Finding the biaxial strain in the (10-10) plane that gives ZrHfNi6 (P-6m2) the wanted mean nearest-neighbour distance

Goal: the biaxial strain in the (10-10) plane that brings the mean nearest-neighbour distance of ZrHfNi6 (P-6m2) to 2.523 Å, within 0.001 Å. Each run is a calculation with PET-OMat-S in UPET 0.3.1. The calculations can be set up at -1.5, -1, -0.5 and 0 %, and at no other settings.

Starting at -1.5 %, the calculation gives 2.509 Å.

So far the result is too low. It is known that stretching a crystal usually moves its atoms apart. That points to -1 % as the next setting, and it gives 2.516 Å.

A linear estimate from the last two points puts the target near -0.50 %. I run at -0.5 %, the closest setting, and get 2.523 Å.

This lies within the tolerance of the target, so the search ends here.